Among 15 phosphorus-doped crystals, we look for a change in volume per atom of 3.88 %, within 0.20 %. One candidate at a time, PBEsol calculations in VASP give the change in volume per atom. The following table gives the distance to the site's neighbours of the candidates, taken from earlier calculations.

| candidate | crystal structure | defect | mean distance to neighbours (Å) |
|---|---|---|---|
| CdSe2 | Pa-3 | P-doped, cell of 24 atoms | 2.2696 |
| RuSi | CsCl type | P-doped, cell of 32 atoms | 2.5089 |
| ZnCdSiO4 | I2_12_12_1 | P-doped, cell of 28 atoms | 2.2123 |
| Mg2Zn2Se3S | P3m1 | P-doped, cell of 32 atoms | 2.4415 |
| Zr2HfCN2 | P3m1 | P-doped, cell of 24 atoms | 2.4449 |
| Mg8SiGe3 | Pm-3m | P-doped, cell of 24 atoms | 2.7666 |
| Cd3Hg3Se4S2 | P3m1 | P-doped, cell of 36 atoms | 2.4655 |
| TiSiC2 | P6_3mc | P-doped, cell of 32 atoms | 2.2561 |
| BN | wurtzite | P-doped, cell of 48 atoms | 1.7882 |
| ZrTi4N5 | I4/m | P-doped, cell of 30 atoms | 2.3362 |
| Hg2TeS | R3m | P-doped, cell of 28 atoms | 2.4683 |
| ZrHfN2 | P4/nmm | P-doped, cell of 32 atoms | 2.4112 |
| MgTiO3 | C2/m | P-doped, cell of 30 atoms | 2.1474 |
| Cd2HgS3 | P3m1 | P-doped, cell of 36 atoms | 2.4694 |
| Cs2S3 | Cmc2_1 | P-doped, cell of 30 atoms | 2.0844 |

Earlier results for phosphorus-doped crystals suggest a rule of thumb. If the distance to the site's neighbours is larger, the change in volume per atom is mostly smaller, and this steers the search.

For P-doped MgTiO3, the first candidate, we get 3.65 %.

We need a higher result, so we take P-doped Cs2S3, with a smaller distance to the site's neighbours of 2.0844 Å. The calculation gives 0.56 %.

P-doped Cs2S3 moves the result away from the target, which shows the limits of the distance to the site's neighbours as a guide. Since the value is too low, we try P-doped BN, which has a smaller distance to the site's neighbours (1.7882 Å). It gives 3.73 %.

This is the crystal we look for, and no further candidates are needed.